To find the biaxial strain in the (001) plane at which the strain normal to the plane of BiAsO4 (I4_1/a) comes to -1.0 % (within 0.2 %), I ran PBE calculations in VASP 6.6.1. Runs were only possible at -2, -1, +1 and +2 %, so the answer is limited to those points.

The first run, at -2 %, gives 2.3 %. Here the physics helps: a crystal that is stretched in a plane usually gets thinner across it. With the current value too high, the search moves to -1 %, giving 1.1 %. Drawing a straight line through the last two points puts the target near +0.8 %. At +1 %, the closest setting available, the result is -1.1 %. Close enough: the result is within tolerance, and three runs were needed in total.

Below is each run mentioned above, listed in the order it was made.

| strain (%) | normal strain (%) |
|---|---|
| -2 | 2.3 |
| -1 | 1.1 |
| 1 | -1.1 |